## Finding the pressure at which RuO4 (P-43n) reaches a target lattice parameter a

The lattice parameter a of RuO4 (P-43n) should come to 8.17 Å, within 0.02 Å. Calculations in VASP with rev-vdW-DF2 show at which pressure this happens. Runs are possible only at 0, 0.5, 1 and 2 GPa.

Starting at 0 GPa, the calculation returns 8.49 Å. With the value too high, the search turns to 0.5 GPa, because pressure usually shortens the lattice parameters. The run gives 8.38 Å.

The linear estimate from the last two runs is about 1.45 GPa. We run at 1 GPa, the closest available setting, and get 8.30 Å. The last two runs, joined by a straight line, point to about 1.81 GPa. The next run, at 2 GPa, the nearest available setting, gives 8.18 Å. With this result inside the tolerance, the search ends. It takes four runs in all.